At what biaxial strain in the (001) plane does the Fermi velocity of Co2P (antifluorite) reach 4.6 ×10⁵ m/s, to within 0.1 ×10⁵ m/s? Calculations with LDA in GPAW answer the question. Only certain settings are open to the calculations here, namely 0, +0.75, +1.5 and +2.25 %.

Starting at +0.75 %, we obtain 4.9 ×10⁵ m/s.

This is above the target, but one run alone cannot say in which direction to move. A second run at +2.25 % gives 4.6 ×10⁵ m/s.

Close enough to the target of 4.6 ×10⁵ m/s, that result ends the search.